Aim: among 13 crystals of space group Pm-3m, find one with a Young's modulus of 32.5 GPa, within 3.0 GPa. Candidates are calculated one by one with PET-MAD-S 1.6+D3(BJ) in UPET. From earlier calculations, the candidates have the following values of mean nearest-neighbour distance.

```
candidate,mean nearest-neighbour distance (Å)
Ba3CaH8,2.52
Ba3SrF8,2.57
Ca4SeS3,2.86
Ca4Se3S,2.92
BaSr3F8,2.53
Rb8SeS3,3.35
Rb8Se3S,3.39
Na3LiH4,2.28
Na8Se3S,2.85
Na8SeS3,2.81
Ag4I3Cl,2.99
Ba3CaCl8,3.01
Ba3CaBr8,3.18
```

For crystals of space group Pm-3m, earlier results link a larger mean nearest-neighbour distance with a lower Young's modulus in most cases. That trend steers the choice of candidate. Rb8SeS3 is calculated first and gives 19.6 GPa. The result falls short. Choosing a smaller mean nearest-neighbour distance leads to Ba3CaBr8 (3.18 Å), which gives 25.0 GPa. A straight line through the last two results puts the target at a mean nearest-neighbour distance of about 2.94 Å. Of those left, Ca4Se3S comes nearest (2.92 Å) and gives 89.7 GPa. Too high. The next candidate should have a larger mean nearest-neighbour distance, so Ba3CaCl8 (3.01 Å) is tried. It gives 33.7 GPa. This is the crystal in question, and the search ends.